Using PET-OMat-S in UPET 0.3.1, we calculate the maximum zone-centre phonon frequency without LO shift of 8 crystals that contain potassium one at a time until we find one at 1025.68 cm⁻¹, within 30.00 cm⁻¹.

For each candidate, the volume per atom is known from previous calculations, as listed below.

| candidate | structure | volume per atom (Å³) |
|---|---|---|
| KEuZn5Pd5 | Cmm2 | 18.8 |
| K2CdCl4 | I4/mmm | 31.4 |
| KNaTe | P4/nmm | 35.9 |
| KBS2 | R3m | 20.4 |
| K2NiO2 | I4/mmm | 20.6 |
| KLiMoN2 | P-4m2 | 16.0 |
| KCrH3 | cubic perovskite | 11.8 |
| KLaHf2O6 | Amm2 | 14.1 |

Within crystals that contain potassium, earlier results link a larger volume per atom to a lower maximum zone-centre phonon frequency without LO shift in most cases. This relation shapes the choice of candidates. We started with KNaTe, which gives 180.61 cm⁻¹. The target lies higher, so we went to a crystal with a smaller volume per atom: KLaHf2O6, at 14.1 Å³, which gives 755.90 cm⁻¹. That is too low, so the next candidate should have a smaller volume per atom. We chose KCrH3, whose volume per atom is 11.8 Å³, and it gives 1011.84 cm⁻¹. This is within the tolerance, so this crystal is the one sought.